Calculations with HSE06@PBE in GPAW are used to find the biaxial strain in the (0001) plane that brings the band gap of GaSe (R3m) to 1.38 eV within 0.06 eV. The calculations were performed on structures that had been relaxed beforehand with PBE+D3(BJ). Calculations are available only at the following settings: -3, -1.5, 0 and +3 %.

A first calculation at -1.5 % yields 1.77 eV.

The result lies above the target. To establish the direction, a second run is carried out at +3 %, which yields 0.70 eV.

Using a linear estimate from the last two runs, the target lies at about +0.1 %. The nearest available setting, 0 %, gives 1.40 eV.

The result is close enough to the target, and the search stops after three runs.